The task is to pick out, among 15 crystals of three elements, one with a density of 15.26 g/cm³, within 0.40 g/cm³. Each candidate is calculated in turn with PBEsol in VASP.

The following table gives the known mean atomic mass for every candidate.

```
candidate     structure  mean atomic mass (u)
KNa2Bi          Heusler                    74
KNO3                R3m                    20
Nb5Te2S2           C2/m                    87
Zr4MoN5            R-3m                    53
Ti8C3N             C222                    36
ZrTi2N3            C2/c                    38
AlIn4Sb5           Imm2                   110
Fe3CoB2            Fmm2                    41
Sn2PN3             P2_1                    52
GeSnO4             P6_3                    43
MnNi9Pt2         P4/mmm                    81
ZrTiO4           I4_1/a                    34
CoW2Mo          Heusler                   131
ZnInAs     half-Heusler                    85
Na6ZnGa2           R-3m                    38
```

Earlier results for crystals of three elements offer a useful guide: among them, a higher mean atomic mass mostly goes with a higher density. That pattern shapes the choice of which candidate to try.

The calculation begins with Na6ZnGa2 and returns 2.44 g/cm³. The result falls short, which calls for a crystal with a higher mean atomic mass. The choice falls on CoW2Mo, at 131 u, and the calculation gives 15.12 g/cm³. With that, the target of 15.26 g/cm³ is met within the tolerance, and the search has found its crystal after two runs.